# Target band gap for InAs (wurtzite): search over thickness of a film with (10-10) faces

The search looks for the thickness of a film with (10-10) faces that brings the band gap of InAs (wurtzite) to 0.838 eV within 0.050 eV, using PBEsol calculations in VASP 6.6.1. The available settings are 3.7, 7.4, 11.1 and 14.9 Å. Runs at other settings are not possible.

The first run, at 3.7 Å, gives 1.371 eV. The first run used an end of the available range and gave a value above the target. Only settings on one side remain, so 11.1 Å is run next. It gives 0.579 eV. Next run at 7.4 Å, between 3.7 Å and 11.1 Å, which bracket the target. It gives 0.807 eV. This is within the tolerance, so the search ends.